# Tuning the maximum zone-centre phonon frequency without LO shift of TiO2 (I4_1/amd) by biaxial strain in the (001) plane

We want the biaxial strain in the (001) plane at which TiO2 (I4_1/amd) has a maximum zone-centre phonon frequency without LO shift of 565.30 cm⁻¹, to within 4.00 cm⁻¹. To find it we run PBEsol in VASP at several settings. Only 0, +1, +2 and +3 % are available as settings for a run.

Starting point: 0 %, which gives 621.19 cm⁻¹. With the first run at an end of the range and its value too high, there is just one side left to search. Next in line is +1 %, giving 598.07 cm⁻¹. Fitting a straight line to the last two runs gives an estimate of about +2.4 %. We take +2 %, as close as we can get, and obtain 575.25 cm⁻¹. The last step went the right way but not far enough, so we go further, to +3 %. It gives 555.56 cm⁻¹. Between the neighbouring settings +2 % and +3 % the result passes through 565.30 cm⁻¹, but neither run lands within the tolerance. The nearest is +3 % with 555.56 cm⁻¹. A straight line between the two results puts the crossing at about +2.5 %. No setting is found.